### Finding a target volume per atom among crystals of three elements

Which of these 10 crystals of three elements reaches a volume per atom of 24.26 Å³ within 0.50 Å³? Running them in turn with PBEsol+D3 in SIESTA 5.4.2.

Candidates and their mean atomic mass, known in advance:

```
candidate  structure  mean atomic mass (u)
Sb4SeS5           Cm                    73
Mg2SeS          P3m1                    40
Cd2TeSe       Pmn2_1                   108
GaAl3N4        P-43m                    26
BaSnF4        P4/nmm                    55
In2HgS4          I-4                    80
Ga3SbP2         Imm2                    65
MgZnO2      I4_1/amd                    30
KBiO3            R-3                    59
GaAlAs2         P3m1                    62
```

Earlier results on crystals of three elements: mean atomic mass and volume per atom mostly rise together. A higher mean atomic mass usually means a larger volume per atom. This guides which candidate to try. First calculation, GaAlAs2: 22.79 Å³. Under target, so higher mean atomic mass next. Candidate Sb4SeS5, mean atomic mass 73 u. Result: 23.56 Å³. Linear estimate for mean atomic mass: 83 u. In2HgS4 is closest among those left, with 80 u. Value 24.21 Å³. The crystal we looked for is found. The search ends.